The question was at which pressure the lattice parameter a of AlCu3 (Fm-3m) comes to 5.629 Å, within 0.010 Å. We answered it with r2SCAN calculations in the unnamed plane-wave code. Only the settings 0, 5, 10, 15 and 20 GPa can be computed.

We started at 0 GPa and obtained 5.781 Å. So far the result is too high. It is known that pressure usually shortens the lattice parameters. The search therefore moves to 10 GPa. There the value is 5.671 Å. Drawing a straight line through the last two results gives about 13.8 GPa for the target. The closest setting available, 15 GPa, gave 5.626 Å. This meets the tolerance. In total, the search required three runs.